The target is a volume per atom of 19.03 Å³, with a tolerance of 1.00 Å³, and the candidates are 14 crystals of the CsCl type. Their volume per atom is calculated one by one with PBEsol+D4 in GPAW.

The following table gives the mean atomic mass of each candidate, which is known beforehand.

| candidate | mean atomic mass (u) |
|---|---|
| AlCu | 45 |
| AlNi | 43 |
| AlRu | 64 |
| InPd | 111 |
| ZnNi | 62 |
| NbRu | 97 |
| InRh | 109 |
| TaRu | 141 |
| YCu | 76 |
| TiPd | 77 |
| CsI | 130 |
| MnRh | 79 |
| NaCl | 29 |
| TlI | 166 |

Earlier results suggest a useful rule for crystals of the CsCl type: where the mean atomic mass is higher, the volume per atom is mostly larger as well. The search followed this rule in choosing candidates.

The search begins with AlNi, for which the calculation gives 11.58 Å³. The value falls short of the target, and the search therefore moves to a higher mean atomic mass. For YCu, with a mean atomic mass of 76 u, the result is 19.67 Å³. With this result the search is complete: this crystal is the one that was looked for, and it took two runs to find it.